Among 13 crystals of space group P4/mmm, the one with a longitudinal speed of sound of 2.26 km/s, within 0.20 km/s, was sought. The longitudinal speed of sound was calculated for one candidate at a time with r2SCAN in VASP 6.6.1.

Values of the mean nearest-neighbour distance, obtained in earlier calculations, are available for all candidates and are listed below.

| candidate | mean nearest-neighbour distance (Å) |
|---|---|
| HfCrC2 | 2.1976 |
| AcLa | 3.8540 |
| La2PN | 2.8652 |
| HfNbN2 | 2.2363 |
| CaMgSe2 | 2.8662 |
| HgPt | 2.8944 |
| LuBi2ClO4 | 2.3834 |
| TiTaC2 | 2.1976 |
| TiVN2 | 2.0852 |
| NbRu | 2.7437 |
| Th2AsP | 3.1231 |
| Ca2SeS | 2.9131 |
| BaSbPO2 | 2.3890 |

Earlier results for crystals of space group P4/mmm show that those with a larger mean nearest-neighbour distance mostly have a lower longitudinal speed of sound. This relation was used to guide the choice of candidates. The search was begun with HfNbN2, for which 6.71 km/s was obtained. The target having been exceeded, Th2AsP was chosen for its larger mean nearest-neighbour distance of 3.1231 Å. Its calculation gave 3.93 km/s. Drawing a straight line through the last two results gives a mean nearest-neighbour distance of about 3.6558 Å. Calculation of AcLa, the nearest remaining candidate at 3.8540 Å, yielded 2.33 km/s. The search was accordingly concluded, this crystal being the one that was looked for.